The biaxial strain in the (001) plane at which Mg2ZnO3 (C2/m) attains a chosen in-plane stress

We ask at which biaxial strain in the (001) plane the in-plane stress of Mg2ZnO3 (C2/m) reaches −5.052 GPa, within 0.500 GPa, and answer this with MACE-MPA-0 calculations in MACE 0.3.16. Runs are available at -1.5, -0.75, +0.75 and +1.5 % and at no other settings.

A first run at +0.75 % returns 2.435 GPa. The value so far is too high. Since more stretching needs more tensile stress, the next run moved to −1.5 %, which gave −5.185 GPa. That result lies within the tolerance, and no further runs were needed. The search took two runs in total. If we interpolate between the calculated points, a value of exactly −5.052 GPa corresponds to about −1.461 %.